At which strain along [0001] under uniaxial stress does the band gap of BaSrBrN (R3m) reach 1.55 eV, to within 0.01 eV? Calculations with PBEsol in Quantum ESPRESSO answer the question. The available runs cover -1.2, 0, +1.2 and +2.4 % and nothing in between.

At 0 %, the first calculation yields 1.50 eV. This falls short of the target, but with only one result the direction is unclear. A second run at +1.2 % gives 1.55 eV. With the target reached within the tolerance, no further runs are needed. In total the search took two runs.